The question was which of 12 crystals with the rock-salt structure reaches a refractive index of 1.75 within 0.03, and we answered it by calculating one candidate at a time with PBEsol in Quantum ESPRESSO 7.5.

Earlier calculations provide the band gap for the candidates, as summarised in the table.

| candidate | band gap (eV) |
|---|---|
| LiI | 4.304 |
| TlBr | 1.807 |
| BeO | 8.366 |
| TlCl | 2.071 |
| LiCl | 6.348 |
| KF | 6.190 |
| MgS | 2.733 |
| NaH | 3.605 |
| CsCl | 4.887 |
| MgSe | 1.768 |
| NaBr | 4.059 |
| CaSe | 1.872 |

The choice is guided by earlier results for crystals with the rock-salt structure, in which a larger band gap mostly came with a lower refractive index.

Starting with LiI, we obtain 2.08. The value is above the target, and the next candidate therefore has a larger band gap. For LiCl, with 6.348 eV, the result is 1.75. That is close enough to the target, 1.75, and the search ends with this crystal after two runs.